Finding the pressure that gives Si5Ge3 (Cmm2) a chosen density

We want to find the pressure at which Si5Ge3 (Cmm2) has a density of 3.560 g/cm³, give or take 0.010 g/cm³. To get there we run CHGNet 0.3.0 calculations in the chgnet package. The settings we can run are 0, 2, 4 and 6 GPa, and those are the only ones available to us.

First we try 0 GPa. The result is 3.431 g/cm³.
The value so far is too low. We know that pressure raises the density, so the next setting should be on the side this points to. That is 4 GPa, and it gives 3.594 g/cm³.
The target lies between the results at 0 GPa and 4 GPa, so we try 2 GPa, which sits between them. It gives 3.524 g/cm³.
The settings 2 GPa and 4 GPa are next to each other, and the target of 3.560 g/cm³ falls between their results. Neither is close enough. The better of the two is 4 GPa, giving 3.594 g/cm³. If we join the two results with a straight line, it reaches the target at about 3.0 GPa.